**The strain along [1-100] under uniaxial stress at which CdSnS2 (R3m) reaches a given transverse strain**

At what strain along [1-100] under uniaxial stress does the transverse strain of CdSnS2 (R3m) come to −0.6 %, within 0.1 %? This is answered by calculations with PBE+D3(BJ), carried out in VASP. The data set contains runs for -1.5, -0.75, +0.75 and +1.5 %, and for no other settings.

A first run is made at −1.5 %. It gives 0.5 %. At this point the value is too high. The search continues on the side given by the fact that a crystal that is stretched in one direction usually shrinks across it, which leads to −0.75 % and a result of 0.3 %. Since the last step did not go far enough, +1.5 % is tried next, and it gives −0.6 %. This is within the tolerance, and the search ends after three runs.